What share of Cs replaced by K brings the volume per atom of CsAgF3 (I4/mcm) to a target value

The question is at which share of Cs replaced by K the volume per atom of CsAgF3 (I4/mcm) reaches 16.17 Å³, within 0.06 Å³. I answered it with calculations using PBEsol in VASP. Settings other than 0, 25, 50, 75 and 100 % could not be run, so only those values are covered.

The first run, at 25 %, gives 16.82 Å³.
To see which way to go from a value that is too high, a second run at 50 % is needed. It gives 16.55 Å³.
Drawing a straight line through the last two points puts the target near 85 %. At 75 %, the closest setting available, the result is 16.19 Å³.
Close enough: the result is within tolerance, and three runs were needed in total.

The full list of runs, kept in the order they were carried out, is below.

| share replaced (%) | volume per atom (Å³) |
|---|---|
| 25 | 16.82 |
| 50 | 16.55 |
| 75 | 16.19 |